# Locating the share of Si replaced by Al that yields the required lattice parameter a in Si4Ge3C (P-43m)

The aim is to find the share of Si replaced by Al at which the lattice parameter a of Si4Ge3C (P-43m) reaches 5.41 Å, to within 0.01 Å. This is determined from calculations with GFN1-xTB in tblite. The settings open to calculation are limited to 0, 6.25, 12.5 and 25 %.

A first run at 25 % yields 5.44 Å. A value above the target from the first run, taken at an end of the range, leaves only one direction open. Next in that direction is 12.5 %, with a result of 5.41 Å. That is close enough to the target of 5.41 Å, and the search stops after two runs.